### Progress on adjusting biaxial strain in the (001) plane to bring the mean nearest-neighbour distance of ScGeSe2I (I-4m2) to a target value

At which biaxial strain in the (001) plane does ScGeSe2I (I-4m2) reach a mean nearest-neighbour distance of 2.6547 Å, within 0.0008 Å? We settle this with PBEsol calculations done in the unnamed code. The setup allows runs at -2.4, -1.6, -0.8 and 0 % only, and nothing in between.

The search begins at 0 %, with a result of 2.6654 Å.

Our current value was too high. Physics helps here: stretching a crystal usually moves its atoms apart. That fixes the side of the next setting, -0.8 %, and the run there gave 2.6599 Å.

A straight line through the last two runs reaches the target at about -1.56 %. The nearest setting available is -1.6 %, and it gives 2.6543 Å.

That result falls inside the tolerance, and the search ends after three runs.